Adjusting pressure to reach a target Fermi velocity for Al2Pt (antifluorite)

The question is which pressure brings the Fermi velocity of Al2Pt (antifluorite) to 10.06 ×10⁵ m/s, within 0.01 ×10⁵ m/s. It is answered by AM05 calculations carried out with SIESTA 5.4.2. Runs are available at 0, 1.5, 3 and 4.5 GPa and at no intermediate or further settings.

The first calculation is done at 0 GPa and gives 9.99 ×10⁵ m/s. With the first run at the edge of the range giving too low a value, the search could only move in one direction. 1.5 GPa was therefore used next and gave 10.02 ×10⁵ m/s.

A linear estimate from the last two results gives about 3.5 GPa. The closest setting that can be used is 3 GPa, and it gives 10.05 ×10⁵ m/s. This meets the target within the tolerance. The search stops here, with three runs made in total.